For LaYSc2O6 (I-42m), the aim is a density of 5.376 g/cm³, within 0.005 g/cm³, and the quantity to be varied is the biaxial strain in the (110) plane. The calculations were carried out at the PBEsol level in VASP. Calculations are, however, available only at 0, +0.5, +1 and +1.5 %, so the answer must be drawn from these settings alone.

The first run, at +1 %, gives 5.409 g/cm³. It is known that stretching a crystal usually lowers its density. As the result obtained so far is too high, the search moves accordingly to +1.5 %, where the value is 5.378 g/cm³. The target of 5.376 g/cm³ is thereby met to within the tolerance, and the search stops here.